At which strain along [001] under uniaxial stress does the density of InP (zinc blende) reach 4.757 g/cm³, to within 0.004 g/cm³? We answer this with PBEsol calculations in GPAW. The set of possible settings is limited to -3, -1.5, 0, +1.5 and +3 %.

The first run, at -3 %, gives 4.829 g/cm³. The current result is too high. We know that stretching a crystal usually lowers its density, so we move to 0 %, and the value there is 4.789 g/cm³. A straight line through the two latest results hits the target at about +2.4 %. The closest setting is +3 %, with a result of 4.748 g/cm³. Since the target falls between the runs at 0 % and +3 %, the next run is at +1.5 %, in between. The result is 4.768 g/cm³. The search stops without a setting that hits 4.757 g/cm³ within the tolerance. The results for the neighbouring settings +1.5 % and +3 % bracket the target, and +3 % is the closer of the two, at 4.748 g/cm³. A linear estimate places the target at roughly +2.3 %.

For reference, here are all the runs in the order they were carried out.

```
strain (%)	density (g/cm³)
-3	4.829
0	4.789
3	4.748
1.5	4.768
```